The question is at which thickness of a film with (110) faces the electron affinity of ZnTe (zinc blende) reaches 3.46 eV, within 0.03 eV. It is answered by calculations with HSE06@PBE in GPAW. All calculations use structures relaxed beforehand with PBE. At settings other than 4.4, 8.7, 13.1 and 17.5 Å, no runs could be done.

At 13.1 Å, the first calculation yields 3.38 eV.

The value lies below the target. To establish the direction of change, a further run is made at 8.7 Å, which yields 3.23 eV.

Since the result departed from the target, the direction is reversed and the next run is at 17.5 Å. It yields 3.47 eV.

Since this value satisfies the tolerance, the search terminates after three runs.